Search over share of Ge replaced by Si for a chosen effective electron mass of GeSnO4 (Immm)

For GeSnO4 (Immm), the share of Ge replaced by Si that gives an effective electron mass of 0.23 mₑ, within 0.01 mₑ, is sought with LDA calculations in CP2K 2026.2. The geometries come from an earlier relaxation with PBE. Available settings for runs: 25, 50, 75 and 100 %, and none in between.

A first calculation at 25 % yields 0.18 mₑ. The first run used the extreme setting and gave a value that is too low, so only settings on one side remain. The next is 50 %, which gives 0.20 mₑ. The step helped but fell short. A run further on, at 75 %, yields 0.23 mₑ. That is close enough to 0.23 mₑ, within tolerance, so no further run is made.